## A search among crystals that contain platinum for a given mean nearest-neighbour distance

The task is to identify, among 11 crystals that contain platinum, one with a mean nearest-neighbour distance of 2.53 Å within 0.01 Å. Calculations with PET-OMat-S in UPET 0.3.1 are carried out for one candidate at a time.

The mean atomic mass of each candidate is already known and is listed in the following table.

```
candidate       structure  mean atomic mass (u)
NbInPt       half-Heusler                   134
Fe4NiCu2Pt           Amm2                    76
Pd3PtRu2Si3          Amm2                    89
Al2Pt              I4/mcm                    83
Zn3Ga2Pt3            Pmm2                   115
PtIrRuMo3            Amm2                   129
Ni3Pt3Sb2           P-4m2                   126
PtSnSe4              Imma                   105
Cu3Pt              P4/mmm                    96
TiPtGe       half-Heusler                   105
Mn6FePtN2          P4/mmm                    61
```

The choice among the candidates draws on earlier results for crystals that contain platinum, in which those with a higher mean atomic mass mostly also have a larger mean nearest-neighbour distance.

The search started from PtIrRuMo3, for which the calculated mean nearest-neighbour distance is 2.74 Å. The result lies above the target. Accordingly, PtSnSe4 was selected, whose mean atomic mass of 105 u is lower. Its calculation yielded 2.57 Å. Joining the last two results by a straight line gives a mean atomic mass of about 99 u for the target. Among those left, Cu3Pt (96 u) is nearest, and its result was 2.53 Å. This identifies the crystal sought, and no further candidates need to be examined.